To find the biaxial strain in the (0001) plane that brings the strain normal to the plane of WMo3Te8 (P-6m2) to 1.329 % (tolerance 0.100 %), we ran a series of rev-vdW-DF2 calculations in VASP. Within this study, runs can be made at -2.4, -1.2, +1.2 and +2.4 % and at no other setting.

Starting from -1.2 %, we obtain 0.629 %.

At this stage the result was too low. It is known that a crystal that is stretched in a plane usually gets thinner across it, so -2.4 % was chosen next, giving 1.275 %.

Since this result is within the tolerance, no further runs were needed. In total, the search took two runs.